Search for the share of Ga replaced by In that gives GaAlSb2 (P-4m2) a target volume per atom

The question is at which share of Ga replaced by In the volume per atom of GaAlSb2 (P-4m2) reaches 33.287 Å³, within 0.200 Å³. Calculations with PBE in VASP answer it. The set of accessible settings is limited to 0, 33.3, 66.7 and 100 %.

The first setting is 0 %. It yields 30.123 Å³.

Run 1 used the outermost setting. The value was below the target. Settings past this end do not exist. The search therefore continues inward with 33.3 %. This run gives 31.090 Å³.

The direction was right. The step was too short. A run at 100 % follows and gives 33.156 Å³.

The tolerance is met. The search concludes with three runs in total.